The search looks for the strain along [0001] under uniaxial stress that brings the density of states near the Fermi level of ZrHfGeN (R3m) to 0.394 states/eV per atom within 0.005 states/eV per atom, using LDA calculations in SIESTA. Geometries were relaxed with PBEsol in a preceding step. Runs are possible only at -3, -1.5, 0, +1.5 and +3 %.

The first run, at -3 %, gives 0.485 states/eV per atom. Result of the first run, at the edge of the range: too high. The search therefore moves to the only side left and runs -1.5 %, obtaining 0.443 states/eV per atom. The linear estimate from the last two runs is about +0.3 %. The next run uses the nearest available setting, 0 %, and gives 0.416 states/eV per atom. The last two runs give a linear estimate of about +1.2 %, so the next run is at +1.5 %, the nearest available setting. It gives 0.395 states/eV per atom. This meets the target 0.394 states/eV per atom within the tolerance. The search ends here, after four runs.